The question addressed here is which share of Sb replaced by As gives AlGa4Sb5 (Imm2) a lattice parameter a of 4.017 Å, to within 0.020 Å. Runs are carried out with r2SCAN in GPAW. Only the settings 0, 40, 60, 80 and 100 % are available for these runs.

A first calculation at 0 % returns 4.342 Å. Next is 60 %, which gives 4.147 Å. It was chosen because the first run, at an extreme of the range, gave a value above the target, so only one side of the range was left to search. The last step went the right way but not far enough, so the next run is at 80 %, further on. It gives 4.084 Å. Continuing in the same direction, since the last step did not go far enough, a run at 100 % gives 4.020 Å. This falls within tolerance, so the search is complete after four runs.